Adjusting the pressure to bring Lu (hcp) to a target basal-plane product of resistivity and mean free path

The task is to find the pressure for which the basal-plane product of resistivity and mean free path of Lu (hcp) equals 11.274 ×10⁻¹⁶ Ω m², allowing 0.100 ×10⁻¹⁶ Ω m². Runs are done with PBEsol in GPAW. Only 0, 2, 4 and 8 GPa can be run, and nothing else is available.

The first calculation, at 0 GPa, comes out at 13.531 ×10⁻¹⁶ Ω m².

An end setting was used first and its value is too high. Only one side is left to search, and 4 GPa comes next, with 12.434 ×10⁻¹⁶ Ω m².

From a linear estimate the target lies at about 8.2 GPa. The run at 8 GPa, as near as is available, gives 11.294 ×10⁻¹⁶ Ω m².

That meets the target of 11.274 ×10⁻¹⁶ Ω m² within tolerance. No further runs needed.